At which strain along [0001] under uniaxial stress does the mean nearest-neighbour distance of CaMgCuS3 (P-6) reach 2.3994 Å, within 0.0006 Å? This section answers the question with PBE calculations in VASP. Calculations are available only at 0, +1, +2 and +3 %.

Beginning at 0 %, the calculation returns 2.3974 Å.

So far the value is too low. It is known that stretching a crystal usually moves its atoms apart. The next run accordingly used +2 % and obtained 2.4039 Å.

From a linear estimate through the last two points, the target lies at about +0.6 %. The next run therefore uses +1 % and gives 2.4006 Å.

No available setting meets the tolerance. The results for 0 % and +1 %, which are neighbours, bracket the target of 2.3994 Å without reaching it. Of the two, +1 % comes closest at 2.4006 Å. Linear interpolation places the target at about +0.6 %.